The search concerns 16 crystals of three elements, of which one with a mean nearest-neighbour distance of 2.83 Å (within 0.04 Å) is wanted. Each mean nearest-neighbour distance is calculated separately with PET-MAD-S 1.6 in UPET.

Known values of the mean atomic mass are given for all candidates in the following table.

```
candidate                   mean atomic mass (u)
Mg2AuSn (F-43m)                            91.07
LiAlH4 (I4_1/a)                             6.33
PtBiTe (P2_13)                            177.22
ZrTaN2 (P-6)                               75.05
NaCaBr3 (cubic perovskite)                 60.56
GeSn4C3 (P3m1)                             72.94
CdSnSe2 (P-4m2)                            97.27
Ga2InP3 (Cm)                               57.86
Ba4Nb2O9 (P6_3/m)                          58.61
Nb2VN3 (Pmn2_1)                            46.46
Al2AsN (Pmn2_1)                            35.72
LaAg3Si2 (P6/mmm)                          86.45
Al3CuPt (P3m1)                             67.91
MgHgF3 (cubic perovskite)                  56.38
Ag3Au2Pd3 (P4mm)                          129.60
LiBeBi (P6_3/mmc)                          74.98
```

It is known from earlier results for crystals of three elements that the mean nearest-neighbour distance is mostly larger when the mean atomic mass is higher. The search is directed accordingly.

GeSn4C3 is calculated first and yields 2.24 Å. The value lies below the target. The next candidate, Ag3Au2Pd3, has a higher mean atomic mass (129.60 u) and yields 2.82 Å. With this result, the search is concluded. This crystal meets the target.